# Finding the biaxial strain in the (0001) plane at which KLiTa2O6 (R3) reaches a set mean nearest-neighbour distance

Search over biaxial strain in the (0001) plane for KLiTa2O6 (R3). Target mean nearest-neighbour distance: 2.020 Å within 0.001 Å. Each run is a CHGNet 0.3.0 calculation in the chgnet package. The available settings are -2.4, -1.2, 0, +1.2 and +2.4 %. No others can be run.

Run 1, at -1.2 %: 2.018 Å. Current value: too low. Since stretching a crystal usually moves its atoms apart, the search moves toward +1.2 %. The run at +1.2 % gives 2.026 Å.

The results at -1.2 % and +1.2 % lie on either side of the target. 0 % sits between them and gives 2.024 Å. The target 2.020 Å lies between the results for -1.2 % and 0 %. These two are neighbours among the available settings. Both results are outside the tolerance. The closest is -1.2 %, at 2.018 Å. Linear interpolation puts the target at about -0.8 %.